# Finding the biaxial strain in the (0001) plane at which B5As2P3 (R3m) reaches a chosen density

The task is to find the biaxial strain in the (0001) plane at which B5As2P3 (R3m) has a density of 3.836 g/cm³, to within 0.010 g/cm³, using calculations with PBEsol in Quantum ESPRESSO. You are limited to the settings 0, +1, +2 and +3 %, and no runs can be made at values in between.

At 0 %, where we start, the calculation gives 3.981 g/cm³. Our current result is too high, and we know that stretching a crystal usually lowers its density. This tells us which side of the range to search, and the next run, with +1 %, gives 3.911 g/cm³.

Fitting a straight line through the last two runs, we expect the target at about +2.1 %, so the next run is at +2 %, the nearest possible setting. It gives 3.843 g/cm³. That is close enough to the target of 3.836 g/cm³, and the search stops after three runs.